Determination of the biaxial strain in the (010) plane at which HfTiSi3Ge (C2) attains a prescribed density

The following question is considered: at which biaxial strain in the (010) plane is a density of 6.93 g/cm³ obtained for HfTiSi3Ge (C2), within 0.01 g/cm³? It is answered by calculations with PBE in VASP 6.6.1. The settings open to calculation are restricted to -2.4, -1.6, -0.8 and 0 %.

The starting point is -2.4 %, for which 7.03 g/cm³ is found.

Because the current result is too high and stretching a crystal usually lowers its density, the search proceeds to -1.6 %. The value found there is 6.94 g/cm³.

Since this falls within the tolerance, the search is complete, two runs having been made.